## Tuning the density of Mg2ZnO3 (P-3m1) by strain along [0001] under uniaxial stress

At which strain along [0001] under uniaxial stress does the density of Mg2ZnO3 (P-3m1) reach 4.52 g/cm³, within 0.01 g/cm³? Calculations with BLYP in SIESTA answer this. Calculations can be done at -3.6, -2.4, -1.2 and 0 % and at no other setting.

At 0 %, the first run gives 4.43 g/cm³. It is known that stretching a crystal usually lowers its density. With the current value too low, the search continues at -1.2 %, which yields 4.46 g/cm³.

A linear estimate from the last two runs puts the target at about -3.6 %. The nearest available setting, -3.6 %, gives 4.52 g/cm³. This agrees with 4.52 g/cm³ to within the tolerance, and the search is complete.